## Volume per atom of LaLuO3 (R-3c) as a function of pressure, and where it meets the target

The task was to find, by calculation with MACE-MPA-0 in MACE, the pressure at which LaLuO3 (R-3c) has a volume per atom of 14.797 Å³ within 0.070 Å³. Keep in mind that we can run it at 0, 4, 8, 12 and 16 GPa, and at no other setting.

Starting at 12 GPa, the result was 13.667 Å³. The value so far is too low. Since pressure lowers the volume per atom, the next setting belongs on the side that corrects this, so I tried 4 GPa, which gives 14.341 Å³. Drawing a straight line through the last two results puts the target at roughly -1.4 GPa. The closest setting I could use was 0 GPa, and it gave 14.754 Å³. This result is close enough to 14.797 Å³, so no further runs are needed. The search took three runs in total.